# Volume per atom of NiCl2 (R-3m) as a function of pressure

PET-OMat-S+D3(BJ) calculations with UPET locate the pressure giving NiCl2 (R-3m) a volume per atom of 17.219 Å³ (tolerance 0.100 Å³). Calculations are available only at 0, 1.5, 3 and 4.5 GPa.

A first calculation at 0 GPa yields 19.369 Å³.

The current value is too high, and pressure lowers the volume per atom. The search therefore moves to 1.5 GPa, with 18.458 Å³.

Linear estimation puts the target at about 3.5 GPa. The nearest setting available is 3 GPa, giving 17.738 Å³.

From a straight line through the last two points, the target lies near 4.1 GPa. The run at 4.5 GPa, closest to it, yields 17.250 Å³.

This meets the target of 17.219 Å³ within tolerance, ending the search after four runs.

Below, each run is listed in the order in which it was made.

| pressure (GPa) | volume per atom (Å³) |
|---|---|
| 0 | 19.369 |
| 1.5 | 18.458 |
| 3 | 17.738 |
| 4.5 | 17.250 |